The task was to set the biaxial strain in the (001) plane so that In2Si2O7 (C2/m) had an in-plane stress of 3.832 GPa, within 0.400 GPa. Calculations with PBEsol in VASP 6.6.1 answered it. Runs were possible only at -2, -1, +1 and +2 %.

A first run at -1 % came out at -2.112 GPa.

So far the result was too low. It is known that more stretching needs more tensile stress. That pointed to +2 % as the next setting. The run gave 3.934 GPa. That fell within the tolerance. No further run was needed.